A band gap of 1.35 eV, to within 0.10 eV, is wanted from among 11 crystals that contain oxygen. The band gap is worked out in SIESTA with LDA, one crystal at a time.

Each candidate has a known formation energy from earlier calculations. They are as follows.

| candidate | formation energy (eV/atom) |
|---|---|
| TaNbO3 (Cm) | -2.82 |
| ZrSiO4 (R-3m) | -3.03 |
| RbTiSeO (Pmm2) | -1.75 |
| Hf2ZnGeO6 (R3) | -2.90 |
| Ba2LiReO6 (Fm-3m) | -2.95 |
| TaPb2BiO6 (Pmm2) | -1.99 |
| SrHf2PbO6 (P4_2/mcm) | -3.44 |
| Sr2CdPdO4 (P4/mmm) | -1.89 |
| SbO2 (C2/c) | -1.51 |
| InAg5SbO6 (P312) | -0.91 |
| ScAlIn2O6 (R3) | -2.88 |

Earlier results for crystals that contain oxygen show that those with a higher formation energy mostly have a smaller band gap. This guides the choice here, though the rule is drawn from crystals that contain oxygen only.

For InAg5SbO6, the first candidate, the band gap is 0.00 eV. Below the target, so the search moves to a lower formation energy. RbTiSeO, with -1.75 eV/atom, gives 0.00 eV. The result falls short. Choosing a lower formation energy leads to TaNbO3 (-2.82 eV/atom), which gives 0.00 eV. Too low. The next candidate should have a lower formation energy, so SrHf2PbO6 (-3.44 eV/atom) is tried. It gives 3.24 eV. A straight line through the two latest results meets the target at a formation energy of about -3.08 eV/atom. ZrSiO4 (-3.03 eV/atom) is the nearest still untried, and it gives 1.41 eV. This is the crystal in question, and the search ends.